## Finding the share of Ti replaced by Cr that gives Ti8CN3 (C222) a target mean nearest-neighbour distance

We run MACE 0.3.16 with MACE-MPA-0 at several values of the share of Ti replaced by Cr until the mean nearest-neighbour distance of Ti8CN3 (C222) lies within 0.0070 Å of 2.0354 Å. Runs are possible only at 0, 12.5, 75 and 100 %, and the search therefore stays within this set.

Starting at 100 %, we find 1.9226 Å. The value from the first run is too low. That run used an extreme setting, so the search moves to the one side left open and tries 12.5 %. The result is 2.0379 Å. That meets the tolerance, so no further run is needed.